Screening crystals that contain aluminium by maximum zone-centre phonon frequency without LO shift

We search 10 crystals that contain aluminium for a maximum zone-centre phonon frequency without LO shift of 590.12 cm⁻¹ within 10.00 cm⁻¹, computing one candidate at a time with PET-OMAD-S in UPET. The table below lists the mean atomic mass of every candidate, which is already known.

```
candidate,structure,mean atomic mass (u)
AlIn2Sb2P,Imm2,89
Al3GaSbAs3,Cm,62
Sc3AlN4,I4/mmm,27
LiAl2Ir,Heusler,63
Sc3Al3Ga2P8,Cmm2,38
GaAlN2,P3m1,31
Al2Pt,antifluorite,83
Al2GaN3,P-3m1,28
Sc2AlIn3N6,C2/m,45
LiAlTe2,I-42d,72
```

Earlier results for crystals that contain aluminium show that a higher mean atomic mass mostly goes with a lower maximum zone-centre phonon frequency without LO shift. We use this to choose the next candidate.

1. You start with Al2Pt, which gives 294.70 cm⁻¹.
2. The value is too low. Next is Sc2AlIn3N6, whose mean atomic mass of 45 u is lower, and the result is 591.07 cm⁻¹.

That matches the target of 590.12 cm⁻¹, and the search ends after two runs.